**Locating a crystal with a specified mean nearest-neighbour distance among crystals that contain nickel**

Among 8 crystals that contain nickel, we look for one whose mean nearest-neighbour distance lies within 0.01 Å of 2.68 Å. The calculations use UPET 0.3.1 at the PET-OMat-S level, one candidate at a time. The candidates, with their known values of mean atomic mass, are as follows.

```
candidate         mean atomic mass (u)
NiRu3 (Cmc2_1)                   90.48
Li2TiNiS4 (P2/m)                 31.09
MnNiRhSn (F-43m)                 83.81
NiMoSi2 (P2_1)                   52.70
NiAgSn2 (P-3m1)                 101.00
NiRe3 (P6_3/mmc)                154.33
Ca2NiN2 (I4/mmm)                 33.37
CoNiPd2 (Cmmm)                   82.62
```

In earlier results for crystals that contain nickel, crystals whose mean atomic mass is higher mostly have a mean nearest-neighbour distance that is larger as well. This trend steers the search.

We begin with Li2TiNiS4, which gives 2.37 Å. The last result is short of the target, so the search moves to MnNiRhSn, which has a higher mean atomic mass (83.81 u). It returns 2.68 Å. With this result inside the tolerance, the crystal sought has been found.